Pressure as a handle on the minimum direct gap of SrTe (rock salt)

In this exercise, the pressure is varied until the minimum direct gap of SrTe (rock salt) lies within 0.01 eV of 2.47 eV. The minimum direct gap is calculated with PBE in GPAW. Keep in mind that calculations are possible at 0, 0.5, 1 and 2 GPa only.

Starting at 0 GPa, the result is 2.52 eV.

Since the starting setting was an extreme one and its result came out too high, the search can only move in one direction. Trying 1 GPa gives 2.47 eV.

This result lies within the tolerance, and the search ends here.